**Selecting the biaxial strain in the (010) plane for a given volume per atom in PbSnS2 (Cm)**

For PbSnS2 (Cm), the biaxial strain in the (010) plane is to be found at which the volume per atom equals 23.748 Å³ within 0.070 Å³. To this end, a series of calculations is performed in VASP with PBEsol. Runs were possible at -4.5, -3, -1.5 and 0 % only, and the discussion below is confined to these settings.

As a starting point, the calculation at −4.5 % gives 23.366 Å³. At −1.5 %, the calculation gives 24.220 Å³. This setting was selected because the preceding value was too low and because stretching a crystal usually gives it more volume. From the last two runs, a linear estimate gives about −3.2 %. Of the available settings, −3 % lies closest, and it yields 23.794 Å³. This lies within the tolerance, and the search therefore ends after three runs.

The table that follows records each run in turn, from the first to the last.

| strain (%) | volume per atom (Å³) |
|---|---|
| −4.5 | 23.366 |
| −1.5 | 24.220 |
| −3 | 23.794 |